### Screening of crystals that contain zinc for formation energy

The aim is to find, among 8 crystals that contain zinc, one with a formation energy of −0.33 eV/atom to within 0.05 eV/atom. Candidates are calculated one after another using r2SCAN in the unnamed code.

Known from earlier calculations, the mean nearest-neighbour distance of the candidates is as follows.

| candidate | structure | mean nearest-neighbour distance (Å) |
|---|---|---|
| Zn2Ni5Cu | I4/mmm | 2.493 |
| TiZnIr2 | Heusler | 2.633 |
| ZnGaAu | P-62m | 2.635 |
| ZnNiSe2 | R-3m | 2.529 |
| TiZnPt2 | Heusler | 2.688 |
| Mg2Zn2SiSnO8 | Imm2 | 1.870 |
| Zr2TiZn3N6 | P31m | 2.012 |
| Zn2NiO3 | P-3m1 | 2.113 |

Among crystals that contain zinc, a larger mean nearest-neighbour distance has mostly gone with a higher formation energy in earlier results. The choice of candidate follows this.

The first candidate is Mg2Zn2SiSnO8, with a calculated formation energy of −2.29 eV/atom. Since the result falls short of the target, the next candidate is ZnGaAu, with a larger mean nearest-neighbour distance of 2.635 Å. Its result is −0.13 eV/atom. According to a linear estimate from the last two results, the target corresponds to a mean nearest-neighbour distance of about 2.564 Å. The nearest remaining candidate is ZnNiSe2, at 2.529 Å, which yields −0.31 eV/atom. That crystal meets the target of −0.33 eV/atom, and the search stops here.